The task is to determine the pressure that brings the elastic constant C13 of Sb (R-3m) to 33.9 GPa ± 0.6 GPa, by calculations with PBEsol in VASP. Only the settings 0, 0.5, 1 and 2 GPa can be computed.

Starting at 2 GPa, the calculation returns 39.7 GPa. A value too high at the extreme setting leaves settings on one side only. Of these, 0.5 GPa comes next. Its result is 30.7 GPa.

The last two runs, joined by a straight line, meet the target near 1.03 GPa. Of the available settings, 1 GPa is closest. It gives 33.7 GPa. With the target at 33.9 GPa, the result falls within the tolerance. The search therefore stops.